This search covers 8 films with (11-20) faces. The aim is a surface energy of 1.851 J/m², within 0.060 J/m², calculated with SevenNet-0 in SevenNet 0.13.0, one crystal after another. Earlier calculations give the mean nearest-neighbour distance for each candidate, listed in the table below.

| candidate | crystal structure | film | mean nearest-neighbour distance (Å) |
|---|---|---|---|
| NaNbO2(11-20) | P6_3/mmc | 7.4 Å | 2.11 |
| MoB2(11-20) | P6/mmm | 10.6 Å | 1.95 |
| CsGeBr3(11-20) | R3m | 12.0 Å | 2.79 |
| NbVCN(11-20) | P3m1 | 8.7 Å | 2.02 |
| GaBAs2(11-20) | R3m | 5.5 Å | 2.15 |
| AlGa2SbAs2(11-20) | P3m1 | 8.3 Å | 2.49 |
| CoCu(11-20) | WC type | 7.4 Å | 2.38 |
| AgAu(11-20) | WC type | 7.3 Å | 2.84 |

Earlier results for films with (11-20) faces show that those with a larger mean nearest-neighbour distance mostly have a lower surface energy. This guides the choice of candidates.

We start with AgAu(11-20) and get 0.863 J/m². The result lies below the target. Next is CoCu(11-20), whose mean nearest-neighbour distance is smaller (2.38 Å), and it yields 1.883 J/m². That matches 1.851 J/m², and the search ends with this crystal after two runs.